Search over biaxial strain in the (0001) plane for a target density of Hf2CN (R-3m)

The question addressed is at which biaxial strain in the (0001) plane the density of Hf2CN (R-3m) reaches 13.333 g/cm³, within 0.020 g/cm³. This is answered by MACE-MPA-0 calculations in MACE 0.3.16. For this question, results can be obtained at -1, -0.5, 0, +0.5 and +1 % only.

A first run was made at +0.5 %, giving 13.061 g/cm³. The result so far is too low. Given that stretching a crystal usually lowers its density, the appropriate next setting is 0 %, and the value obtained with it is 13.148 g/cm³.

A linear estimate from the last two runs places the target near −1.06 %. The closest available setting is −1 %, where 13.323 g/cm³ was obtained. The value is accepted, since it falls within the tolerance of the target. The search ends after three runs.